It was to be determined which of 13 crystals that contain antimony has a shear modulus of 17.6 GPa within 1.0 GPa. Candidates were calculated one after the other using UPET at the PET-OMat-S level. For each candidate, the mean nearest-neighbour distance was determined in earlier calculations. These values are listed in the following table.

```
candidate      structure  mean nearest-neighbour distance (Å)
Ca6BiSbN2          Fm-3m                                 2.65
Co2Sb2PS              Pm                                 2.34
Ga3In2Sb3As2          Cm                                 2.63
TiAl2GaSb4         P-4m2                                 2.70
Al2B3Sb5             R3m                                 2.39
GaIn3SbP3           Pmm2                                 2.54
Li4CuAuSb2           R3m                                 2.76
Ga4In4SbAs7         Amm2                                 2.57
Ce2GaSb4As          Cmmm                                 3.14
In2B2SbAsN2          R3m                                 1.87
Ga4In4Sb5AsP2       Fmm2                                 2.60
Cu3SbP              Pmm2                                 2.40
Zn2Ge2Sb3P            C2                                 2.49
```

The selection is guided by earlier results for crystals that contain antimony, in which a larger mean nearest-neighbour distance mostly went with a lower shear modulus.

1. The search was started with Ga3In2Sb3As2. Its shear modulus was found to be 25.5 GPa.
2. A result above the target was obtained, so Li4CuAuSb2 was selected, having a larger mean nearest-neighbour distance of 2.76 Å. The calculation gave 19.7 GPa.
3. Since the last result was too high, a candidate with a larger mean nearest-neighbour distance was taken. For Ce2GaSb4As (3.14 Å), 17.9 GPa was obtained.

The target of 17.6 GPa is thus met within the tolerance, and the search is concluded after three runs.